Crystals of space group R3m with a given effective hole mass

The search seeks, among 9 crystals of space group R3m, one with an effective hole mass of 0.39 mₑ to within 0.02 mₑ, calculating each candidate in turn with r2SCAN in the unnamed code. Before these calculations, the structures were relaxed with PBEsol.

The minimum direct gap of each candidate, known from earlier calculations, is listed below.

```
candidate   minimum direct gap (eV)
Sc2GaIn2N5                     1.92
Si2C3                          1.79
Mg4CdS5                        2.90
Zn5Te3S2                       0.81
GaIn6P7                        0.90
MgZn4O5                        1.45
Ti3CO8                         3.21
MgZn4Se4S                      2.06
Zn3Hg2S5                       0.75
```

Earlier results for crystals of space group R3m show that those with a larger minimum direct gap mostly have a larger effective hole mass, which guides the choice of candidates.

1. Calculation begins with Mg4CdS5, whose effective hole mass is 0.65 mₑ.
2. To lower the result, MgZn4Se4S, with a smaller minimum direct gap of 2.06 eV, is calculated next: 0.37 mₑ.

This meets the target of 0.39 mₑ within the tolerance, so the crystal is the one looked for.